Biaxial strain in the (10-10) plane needed for a given minimum direct gap in TiO2 (P6_222)

We search for the biaxial strain in the (10-10) plane that brings the minimum direct gap of TiO2 (P6_222) to 5.22 eV. The tolerance is 0.01 eV. All runs use B3LYP in VASP. The crystal structures were relaxed beforehand with PBE. We can run at -2, -1, 0, +1 and +2 %. No other settings are possible.

First run: at 0 %, the value is 5.20 eV. The value is too low. With one point the direction is unclear. At +2 %, the second run gives 5.07 eV. That step was in the wrong direction. A run on the other side, at −2 %, gives 5.30 eV. The last two runs, joined by a straight line, hit the target near −0.6 %. The closest available setting is −1 %, which gives 5.25 eV. Between −1 % and 0 % the result passes the target of 5.22 eV. Still, neither setting comes within the tolerance. We report 0 %, with 5.20 eV, as the closest. The target would be reached at about −0.4 % on a straight line between them.